For SiC (wurtzite), which thickness of a hydrogen-capped film with (10-10) faces gives an ionisation energy of 4.917 eV within 0.006 eV? Calculations with RPBE in GPAW 26.7.0 answer this. The input structures had already been relaxed using PBE. The calculations cover 5.4, 8, 10.7 and 13.4 Å. No other settings are available.

First run, at 10.7 Å: 4.883 eV.

The result falls short. A second setting is needed to see the slope. At 8 Å we get 4.916 eV.

The target was 4.917 eV. This result is within the tolerance, so the search stops.